The goal is a mean nearest-neighbour distance of 3.002 Å for Pb6SeS5 (P-3m1), with a tolerance of 0.001 Å. We vary the strain along [11-20] under uniaxial stress and calculate each case with PBE in VASP 6.6.1. Not every setting can be computed. The runs are limited to 0, +1, +2 and +3 %.

A first calculation at 0 % gives 3.007 Å.
The first setting tried was the outermost one available. The value it produced was too high. Only one direction is left open. The next run uses +1 % and returns 3.005 Å.
The change helped, yet the target is still ahead. The next run, at +2 %, yields 3.002 Å.
This meets the target of 3.002 Å within the tolerance. The search took three runs.